**Locating a target estimated Vickers hardness within crystals that contain indium**

The question is which of 15 crystals that contain indium has an estimated Vickers hardness equal to 12.08 GPa to within 0.20 GPa. Candidates are calculated one after another with MACE-MPA-0, using MACE. For each candidate, the bulk modulus from earlier calculations is as follows.

| candidate | structure | bulk modulus (GPa) |
|---|---|---|
| In4Sb2AsP | Cm | 46.31 |
| In5SbAs4 | R3m | 48.18 |
| GaIn5As5P | Cm | 55.28 |
| GaIn2Sb3 | I-4m2 | 43.69 |
| Al2In4B2SbAs7 | Amm2 | 60.32 |
| AlGa2InSb4 | P1 | 47.32 |
| GaIn2Sb3 | Imm2 | 43.72 |
| AlGaIn2Sb4 | R3m | 44.06 |
| Al2Ga3InP3N3 | P31m | 87.77 |
| In3SbP2 | I-4m2 | 55.91 |
| In6SbAs5 | P3m1 | 48.82 |
| AlGaInN3 | Imm2 | 156.75 |
| AlGa4InP6 | R3 | 80.63 |
| AlGaIn2Sb4 | P-4m2 | 45.36 |
| InSb | wurtzite | 39.55 |

Selection rule, valid for crystals that contain indium: a higher bulk modulus mostly indicates a higher estimated Vickers hardness, according to earlier results.

1. Run 1, GaIn2Sb3 (Imm2): 3.07 GPa.
2. Below target. Selecting a higher bulk modulus: Al2Ga3InP3N3, bulk modulus 87.77 GPa, result 6.90 GPa.
3. Linear estimate: target at bulk modulus ≈ 147.35 GPa. Nearest remaining candidate: AlGaInN3, bulk modulus 156.75 GPa. Result: 12.06 GPa.

The result agrees with the target of 12.08 GPa within the tolerance. This crystal is therefore the one sought, found after three runs.